### Protocol: setting the minimum direct gap of ZrO2 (P4_2/nmc) through the biaxial strain in the (001) plane

The question here is which biaxial strain in the (001) plane gives ZrO2 (P4_2/nmc) a minimum direct gap of 5.8 eV, to within 0.1 eV. Calculations with HSE06@PBE, run in GPAW 26.7.0, are used to answer it. The geometries come from a prior relaxation with PBE, a method other than the one used for the properties. Within this protocol, a run can be made at each of -2, -1, 0, +1 and +2 %, and at no setting outside this list.

At 0 %, the starting point, the calculation gives 6.1 eV. A second run at −1 % is needed, as the value is too high and one point alone cannot show which way to go. It yields 6.2 eV. From the last two results a linear estimate of +3.0 % follows. The nearest available setting to this is +2 %, which gives 5.8 eV. That is within the tolerance, and no further run is needed.